### Selecting from crystals of space group Pa-3 by mean nearest-neighbour distance

This section looks for a crystal among 14 crystals of space group Pa-3 whose mean nearest-neighbour distance is 2.2086 Å, within 0.0400 Å. Candidates are calculated one after another with SCAN in VASP 6.6.1.

The following table lists the known mean atomic mass of each candidate.

| candidate | mean atomic mass (u) |
|---|---|
| OsSe2 | 116.06 |
| NiP2 | 40.21 |
| RuSe2 | 86.34 |
| PtTe2 | 150.09 |
| HgSe2 | 119.51 |
| AlAs | 50.95 |
| CoP2 | 40.29 |
| AlHO2 | 15.00 |
| SnO2 | 50.24 |
| NbO2 | 41.63 |
| PdTe2 | 120.54 |
| HgS2 | 88.24 |
| SiO2 | 20.03 |
| NiTe2 | 104.63 |

Earlier results for crystals of space group Pa-3 show that those with a higher mean atomic mass mostly have a larger mean nearest-neighbour distance. This guides the choice of candidates. For HgS2, the first candidate, the result is 2.2844 Å. Since the value is above the target, a candidate with a lower mean atomic mass is chosen: AlAs, at 50.95 u. Its result is 2.4081 Å. The result for AlAs moved away from the target, against the rule of thumb, so mean atomic mass is not all that counts. The search goes on. Since the value is above the target, a candidate with a lower mean atomic mass is chosen: SiO2, at 20.03 u. Its result is 1.8142 Å. Drawing a straight line through the last two points, the target lies near a mean atomic mass of 40.56 u. The closest candidate left is CoP2, at 40.29 u, with a result of 2.1973 Å. This crystal is the one that was looked for, found after four runs.